**Searching crystals of space group Amm2 for a target formation energy**

Our task is to find, among 11 crystals of space group Amm2, a crystal with a formation energy of -0.9993 eV/atom, within 0.1000 eV/atom. Each candidate gets its own PBEsol calculation in the unnamed plane-wave code.

Here is the mean nearest-neighbour distance for each candidate, taken from earlier calculations.

| candidate | mean nearest-neighbour distance (Å) |
|---|---|
| NaZr2FeO6 | 2.01 |
| Sr2ZrGeO6 | 2.05 |
| ZrHfTi2Si8 | 2.52 |
| KZr2FeO6 | 2.07 |
| Al2In2As3N | 2.26 |
| Sr2Ni2S5O | 2.28 |
| AgGaS2 | 2.43 |
| RbZr2FeO6 | 2.07 |
| Ta2WCN2 | 2.20 |
| Fe3CoNiPd | 2.48 |
| SrTi2PbO6 | 2.01 |

Earlier results for crystals of space group Amm2 show that those with a larger mean nearest-neighbour distance mostly have a higher formation energy. We use that to pick which candidate to try. We try RbZr2FeO6 first and find -2.4130 eV/atom. Since we're below the target, we try Sr2Ni2S5O, with its larger mean nearest-neighbour distance of 2.28 Å. It gives -1.0236 eV/atom. Here we find it: this is the crystal we are after.